It is to be determined at which strain along [001] under uniaxial stress a volume per atom of 11.913 Å³ ± 0.008 Å³ is obtained for SnO2 (rutile). Rigid-ion Morse calculations are run in LAMMPS for this. No settings other than -3, -2, -1 and 0 % are accessible for the runs.

A starting run at 0 % yields 11.966 Å³. Because stretching a crystal usually gives it more volume, a value that is too high indicates on which side the next setting should lie. The setting -1 % was taken and yielded 11.911 Å³. Since the tolerance is satisfied, the search stops at this point, after two runs.